At which share of Cd replaced by Zn does the linear thermal expansion coefficient at 300 K of CdSe (wurtzite) come to 8.3 ×10⁻⁶/K, within 0.2 ×10⁻⁶/K? I answered this with PET-OMAD-S calculations in UPET. The available settings are 25, 50, 75 and 100 %. No runs are possible between or beyond these values.

The first run, at 50 %, gave 6.6 ×10⁻⁶/K. The value is too low, and one run alone does not show the direction. A second run at 100 % gave 8.4 ×10⁻⁶/K.

Since this lies within the tolerance, no further runs were needed. The search took two runs in total. Interpolating between the runs, I estimate that exactly 8.3 ×10⁻⁶/K would be reached at about 97.2 %.